Our target is an ionisation energy of 2.9 eV, with a tolerance of 0.1 eV, somewhere among 13 films that contain nitrogen. We calculate the candidates one by one with r2SCAN+rVV10 in VASP. We did not relax the structures with the same method: that step was done with PBE. Earlier calculations have already provided the band gap of these candidates. They are listed here.

```
candidate	crystal structure	film	band gap (eV)
Si15Sb2N18(0001)	–	7 Å, Sb at the surface	1.699
YScN2(110)	P4/mmm	7.1 Å	0.538
ScN(110)	rock salt	16.0 Å	0.408
B2AsN(010)	C2/m	5.2 Å	0.378
GaN(10-10)	wurtzite	11.2 Å	1.756
AlGa2N3(11-20)	P3m1	9.5 Å	2.096
Lu2Sc4Al3N9(10-10)	–	8 Å, Lu at the surface	0.684
Y2Sc2InN5(110)	I4/mmm	7.1 Å	0.759
NbN(110)	I4_1md	7.2 Å	0.202
InN(110)	zinc blende	14.3 Å	0.402
Ge2N2O(110)	Imm2	11.8 Å	2.062
MgZrN2(11-20)	R-3m	8.0 Å	1.096
GaAlN2(11-20)	P3m1	6.3 Å	2.538
```

For films that contain nitrogen, earlier results suggest that the ionisation energy is mostly higher when the band gap is larger. The choice of candidates follows this trend.

The first candidate is B2AsN(010), and its ionisation energy comes out as 5.5 eV. The target lies below this result, so the search continues with NbN(110), which has a smaller band gap of 0.202 eV. It yields 2.9 eV. This is the crystal the search was looking for.